# Screening crystals that contain zirconium for a target band gap

Among 8 crystals that contain zirconium, I'm looking for one whose band gap comes to 2.194 eV, within 0.100 eV. Method: r2SCAN+D3(BJ) in the unnamed code, one candidate per run. For reference, the mean atomic mass of each candidate, known beforehand:

| candidate | mean atomic mass (u) |
|---|---|
| ZrTiSe6 (Pm) | 76.6 |
| ZrSn2SeS5 (P3m1) | 63.1 |
| Zr2SiGeO8 (I-4m2) | 34.3 |
| ZrSe2 (P2_1/c) | 83.1 |
| ZrHf2Nb2S10 (Cm) | 63.6 |
| ZrMoN2 (P-3m1) | 53.8 |
| Y2Zr2O7 (Fd-3m) | 42.9 |
| SrZrAl2O6 (P4/mmm) | 32.9 |

Earlier results for crystals that contain zirconium show that those with a higher mean atomic mass mostly have a smaller band gap. That guides which candidate to try.

Starting with ZrSn2SeS5, the calculated band gap is 1.003 eV. The result is below the target, so the next candidate should have a lower mean atomic mass. ZrMoN2 has 53.8 u and comes out at 0.000 eV. With ZrMoN2, the result moved off target despite its mean atomic mass. The search goes on. Since the result is too low, we moved to a lower mean atomic mass and calculated SrZrAl2O6 (32.9 u), obtaining 2.148 eV. So this crystal is the one, and no further candidates need checking.